## Tuning the volume per atom of Al2GaInSb2As2 (Pm) by biaxial strain in the (001) plane

At which biaxial strain in the (001) plane does the volume per atom of Al2GaInSb2As2 (Pm) come to 27.94 Å³, within 0.08 Å³? Calculations with SevenNet-l3i5 in SevenNet answer this. Runs are available only at the following settings: -2.4, -1.2, 0, +1.2 and +2.4 %.

Starting at 0 %, the calculation gives 28.35 Å³.
At this point the value is too high. We know that stretching a crystal usually gives it more volume. Following that, the next choice is -2.4 %, and the result is 27.53 Å³.
From a straight line through the two latest results, the target should be reached at roughly -1.2 %. At -1.2 %, the nearest setting available, the result is 27.94 Å³.
This is close enough to 27.94 Å³, so no further runs are needed.